**On the biaxial strain in the (001) plane needed for a given phonon-limited resistivity at 300 K in Hf2Pd (I4/mmm)**

To find the biaxial strain in the (001) plane that brings the phonon-limited resistivity at 300 K of Hf2Pd (I4/mmm) to 15.24 μΩ cm within 0.03 μΩ cm, runs with PBEsol in the unnamed code are made at several settings. Runs could be performed at -1, -0.5, 0, +0.5 and +1 % and at no other settings.

The first run, at 0 %, gives 15.52 μΩ cm. This is too high, and one run does not show which way to go, so a second run is made at +1 %. It gives 15.25 μΩ cm. Since this is within the tolerance of the target value, the search was complete after two runs.